Finding the right strain along [001] under uniaxial stress for a chosen uniaxial stress in Al4Sb2AsP (Cm)

The question here is which strain along [001] under uniaxial stress brings the uniaxial stress of Al4Sb2AsP (Cm) to -2.605 GPa, within 0.300 GPa. We answer it with PBEsol calculations in SIESTA 5.4.2. The possible settings are -3, -1.5, +1.5 and +3 %. Runs at other values are not an option.

At +1.5 %, the first calculation comes out at 1.383 GPa. With the current value too high, we can use a simple physical fact. More stretching needs more tensile stress. Following this, the search moves to -3 % and obtains -2.724 GPa. This meets the target of -2.605 GPa within the tolerance, so no further runs are needed. In all, the search took two runs.